**Pressure as a control on the mean nearest-neighbour distance of Pb4TeSe2S (Pmm2)**

We ask at which pressure the mean nearest-neighbour distance of Pb4TeSe2S (Pmm2) reaches 2.9569 Å, within 0.0020 Å, and answer this with PBEsol calculations in Quantum ESPRESSO. Calculations are available only at the following settings: 0, 1.5, 3 and 4.5 GPa.

The search opens with a run at 0 GPa, which gives 2.9772 Å. The current value is too high, and the physics offers a clear guide here: pressure usually brings the atoms closer together. Following this, the search turns to 1.5 GPa, where the value is 2.9632 Å. The change was in the right direction but too small, so we go on to 4.5 GPa and obtain 2.9321 Å. The target lies between the results at 1.5 GPa and 4.5 GPa, so the next run is at 3 GPa, between the two. It gives 2.9517 Å. The search ends without a suitable setting. The target, 2.9569 Å, falls between the results for 1.5 GPa and 3 GPa, two adjacent settings, and neither lies within the tolerance. The nearer result is that of 3 GPa, at 2.9517 Å. Interpolating linearly between them suggests the target would be reached near 2.3 GPa.